### Searching crystals that contain germanium for a wanted band gap

We search 9 crystals that contain germanium for one whose band gap equals 1.1 eV within 0.1 eV. Each candidate in turn gets a calculation with LDA in Quantum ESPRESSO 7.5. r2SCAN provides the relaxed crystal structures that these calculations start from.

For every candidate, we already know the mean atomic mass, listed here:

| candidate | structure | mean atomic mass (u) |
|---|---|---|
| Ge2SnN4 | Pm | 46 |
| ZnGeP2 | I-42d | 50 |
| Y2Ge2O7 | C2/m | 40 |
| Pt4SiGe3 | I4mm | 128 |
| W2MoSi3Ge3 | I4mm | 85 |
| Hf2SiGeTe8 | Pmmm | 123 |
| Si2GeSnO8 | Pm | 31 |
| Si11Ge | Cm | 32 |
| GeSnO4 | Pnc2 | 43 |

Earlier results for crystals that contain germanium guide the search. In these crystals, the band gap is mostly smaller when the mean atomic mass is higher.

For Si2GeSnO8, the first candidate, the calculated band gap is 2.4 eV. A higher mean atomic mass should bring the value down, so we try W2MoSi3Ge3 (85 u) and find 0.0 eV. From a straight line through the last two results, the target corresponds to a mean atomic mass of about 60 u. Of the crystals left, ZnGeP2 (50 u) fits best and returns 1.1 eV. The crystal thus fulfils the condition, and the search ends after three runs.